Among 13 crystals that contain calcium, we seek one with a linear thermal expansion coefficient at 300 K of 13.21 ×10⁻⁶/K within 0.30 ×10⁻⁶/K. The linear thermal expansion coefficient at 300 K is calculated for one candidate at a time with PBEsol in VASP. The Debye temperature of each candidate, known from earlier calculations, is listed below.

```
candidate	elastic Debye temperature (K)
Ca2MgC3N6 (C2/m)	440.95
Ca3Bi2 (P-3m1)	169.95
CaF2 (Pnma)	439.48
Ca2FeH6 (Fm-3m)	638.46
CaMoO4 (I4_1/a)	413.44
Ca3PbF8 (Pm-3m)	377.93
CaGe (Cmcm)	350.44
SrCa3O4 (Pm-3m)	585.72
CaSn (Cmcm)	248.65
CsCaH3 (cubic perovskite)	318.40
SrCaZnN2 (Cmcm)	396.08
CaAuAs (half-Heusler)	189.16
SrCa2SbN (P4/mmm)	383.88
```

The choice of the next candidate is informed by earlier results for crystals that contain calcium, in which the linear thermal expansion coefficient at 300 K tends to be smaller where the Debye temperature is higher.

We begin with Ca2MgC3N6, for which the linear thermal expansion coefficient at 300 K comes out as 10.13 ×10⁻⁶/K. The value lies below the target. The next candidate, CsCaH3, has a lower Debye temperature of 318.40 K and gives 17.00 ×10⁻⁶/K. A straight line through the last two results places the target at a Debye temperature of about 386.01 K. Among the remaining candidates, SrCa2SbN (383.88 K) comes closest and gives 12.99 ×10⁻⁶/K. This crystal is therefore the one sought, and the search ends after three runs.